We require a crystal, from 10 crystals that contain boron, whose effective electron mass is 0.31 mₑ (tolerance 0.01 mₑ). Each candidate is calculated in turn with GPAW at the GLLB-SC level. Structural relaxation was carried out separately, with r2SCAN, prior to these calculations. The table below lists the band gap of every candidate, as obtained in earlier calculations.

| candidate | structure | band gap (eV) |
|---|---|---|
| B2PN | P-4m2 | 0.8 |
| AlBN2 | Pca2_1 | 7.5 |
| ZrBN2Cl | I-4m2 | 4.8 |
| Y2Al3BN6 | Cm | 3.9 |
| GaBN2 | P3m1 | 4.5 |
| B6Sb | R-3m | 2.9 |
| B2SbP | R3m | 0.6 |
| B6P | R-3m | 3.6 |
| Al3In2BN6 | Cm | 2.8 |
| Ga7BP8 | Pm | 1.8 |

Among crystals that contain boron, a larger band gap has generally gone with a larger effective electron mass in earlier results, and the search is steered accordingly. The first calculation, for ZrBN2Cl, yields 1.37 mₑ. The value exceeds the target. We therefore moved to B2SbP, whose band gap is smaller at 0.6 eV, and obtained 0.32 mₑ. The result lies within tolerance of the target of 0.31 mₑ, so the search closes with this crystal.